At which pressure does the density of B6PN5 (P-6m2) come to 2.35 g/cm³, within 0.01 g/cm³? We settle this by calculations with MACE-MPA-0+D3(BJ) in MACE 0.3.16. Calculations are available only at the following settings: 0, 2, 4 and 8 GPa.

Starting at 4 GPa, the result is 2.48 g/cm³.

The value so far is too high. Since pressure raises the density, the next setting to try is 0 GPa, which gives 2.35 g/cm³. That is close enough to the target of 2.35 g/cm³, and the search stops.